Aim: find the thickness of a film with (10-10) faces at which AlAuO2 (P6_3/mmc) has a minimum direct gap of 2.08 eV (tolerance 0.06 eV). Method: HSE06@PBE, run in GPAW. Structures were relaxed beforehand with PBE. Only 5.1, 7.6, 10.2 and 12.7 Å can be run, and nothing else is available.

The first calculation, at 5.1 Å, comes out at 3.34 eV. An end setting was used first and its value is too high. Only one side is left to search, and 7.6 Å comes next, with 2.66 eV. Still short of the target after the last step, so further in the same direction, to 10.2 Å. Result: 2.32 eV. Not there yet, though the trend is right. The run at 12.7 Å gives 2.12 eV. That meets the target of 2.08 eV within tolerance. No further runs needed.